We look for an elastic constant C12 of 96.65 GPa, within 6.00 GPa, among 13 crystals that contain aluminium, calculating one candidate at a time with PET-OMAD-S in UPET. The table below lists the volume per atom of every candidate, taken from earlier calculations.

```
candidate     structure  volume per atom (Å³)
Al4AsP3           P-4m2                 21.04
Al5GaAs2N4         P3m1                 13.96
Al3Ga2In2As7      I-4m2                 24.28
ZnAlPS              R3m                 19.83
Al6Cu3Ir           P3m1                 14.84
AlGaIn2S6            R3                 19.68
Mg4AlSb            R-3m                 24.85
Al3Ni2            P-3m1                 13.50
AlBiAsP            P3m1                 27.39
Ti2Al5W          P4/mmm                 15.38
AlW2N          P6_3/mmc                 12.63
Al2InB3N6          P3m1                  8.86
Al3Pt             P-6m2                 15.57
```

Earlier results for crystals that contain aluminium show that those with a larger volume per atom mostly have a lower elastic constant C12. We use this to guide the choice. The calculation for Ti2Al5W, the first candidate, gives 120.51 GPa. That is too high, so the next crystal should have a larger volume per atom: AlGaIn2S6, with 19.68 Å³. It gives 75.30 GPa. Draw a straight line through the last two results: it reaches the target at a volume per atom of about 17.65 Å³. Among those left, Al3Pt with 15.57 Å³ is nearest. Its result is 92.96 GPa. So this is the crystal we wanted, found after three runs.